# Strain along [0001] under uniaxial stress as a control on the volume per atom of TaSiC2 (P3m1)

My aim in this section is to find the strain along [0001] under uniaxial stress at which TaSiC2 (P3m1) attains a volume per atom of 12.142 Å³, to within 0.006 Å³. The calculations were done with SevenNet-l3i5, using SevenNet. The available data are limited to the settings -3.6, -2.4, -1.2 and 0 %.

A first calculation at 0 % yields 12.268 Å³. It is known that stretching a crystal usually gives it more volume. With the current value too high, this points me towards −2.4 %, where the result is 12.183 Å³. A linear estimate from the last two results places the target near −3.6 %. I therefore ran at −3.6 %, the closest setting available, which gives 12.146 Å³. The result falls within the tolerance, and three runs were enough to reach it.